We want to know at which pressure the volume per atom of V2O5 (Pmmn) comes to 12.53 Å³, give or take 0.06 Å³. The calculations were done with PBEsol in the unnamed plane-wave code. Keep in mind that we can run it at -1, 0, 0.3 and 1.5 GPa, and at no other setting.

I started at -1 GPa, which gave 14.07 Å³. Up to now the value is too high. It is known that pressure lowers the volume per atom. Following that, the search moves on to 0 GPa, where the result is 12.70 Å³.

That step went the right way but not far enough, so the next run was at 0.3 GPa, further on. It gave 12.56 Å³. This result is close enough to 12.53 Å³, so no further runs are needed. The search took three runs in total.